The goal is a volume per atom of 21.60 Å³ for CuAuSn2 (Pmma), within 0.01 Å³. We look for the strain along [010] under uniaxial stress that gives it. The runs use PBE in VASP. Nothing between the listed points is computed. The available settings are -3, -1.5, 0, +1.5 and +3 %.

The search begins at -3 %, which gives 21.51 Å³. The value came out too low. What we know is that stretching a crystal usually gives it more volume. So 0 % is the sensible next step. It gives 21.70 Å³.

A linear estimate from the last two points puts the target near -1.6 %. We run at -1.5 %, the closest available setting. That gives 21.60 Å³. This meets the target 21.60 Å³ within the tolerance. No more runs are needed.